Which biaxial strain in the (0001) plane gives MoS2 (P6_3/mmc) a minimum direct gap of 1.56 eV? We accept any result within 0.02 eV. To find out, we run PBE+D2 calculations in Quantum ESPRESSO. All structures had been relaxed in advance. That relaxation used PBE+D3(BJ), a different method. Keep in mind that only a few settings are available. They are 0, +1.2, +2.4 and +3.6 %.

At +2.4 %, the first calculation yields 1.46 eV. The result is below the target. We do not yet know the direction to move. We try 0 % and get 1.70 eV. A straight line through the two latest points crosses the target at roughly +1.4 %. So we go to +1.2 %, the nearest setting. This gives 1.57 eV. That is what we wanted. The target of 1.56 eV is reached within the tolerance, and the search ends after three runs.